## Sifting through indium-doped crystals in pursuit of a given change in volume per atom

The task is to find, among 12 indium-doped crystals, one with a change in volume per atom of 1.67 %, give or take 0.10 %. Candidates are calculated one by one with r2SCAN in VASP. The table that follows sets out the distance to the site's neighbours for each candidate, taken from earlier calculations.

| candidate | crystal structure | defect | mean distance to neighbours (Å) |
|---|---|---|---|
| Zn3Cd2Se4S | R3m | In-doped, cell of 40 atoms | 2.61 |
| SrZn2P2 | P-3m1 | In-doped, cell of 30 atoms | 2.58 |
| Hf2SnC | P6_3/mmc | In-doped, cell of 32 atoms | 3.20 |
| Nb3Ge | Pm-3n | In-doped, cell of 32 atoms | 2.96 |
| ZnHgTeS | R3m | In-doped, cell of 28 atoms | 2.61 |
| KGaF4 | I-4m2 | In-doped, cell of 30 atoms | 2.00 |
| BaPtSb | P-6m2 | In-doped, cell of 24 atoms | 2.66 |
| RhO2 | P4_2/mnm | In-doped, cell of 24 atoms | 2.08 |
| Sc4Ge3 | I-43d | In-doped, cell of 28 atoms | 2.96 |
| Si3Ge2SnN8 | Pm | In-doped, cell of 28 atoms | 2.05 |
| Ti2AlN | P6_3/mmc | In-doped, cell of 32 atoms | 2.93 |
| MoC | P6_3/mmc | In-doped, cell of 32 atoms | 2.36 |

The choice is guided by what earlier results show for indium-doped crystals: those with a larger distance to the site's neighbours mostly have a smaller change in volume per atom.

Beginning with In-doped RhO2, we obtain a change in volume per atom of 3.09 %. To bring the value down, the next choice has a larger distance to the site's neighbours: In-doped Zn3Cd2Se4S, at 2.61 Å, giving 0.96 %. A straight line through the last two results puts the target at a distance to the site's neighbours of about 2.43 Å. The nearest of the remaining candidates is In-doped MoC, at 2.36 Å, and it gives 1.73 %. That settles it: this is the crystal that meets the target of 1.67 %.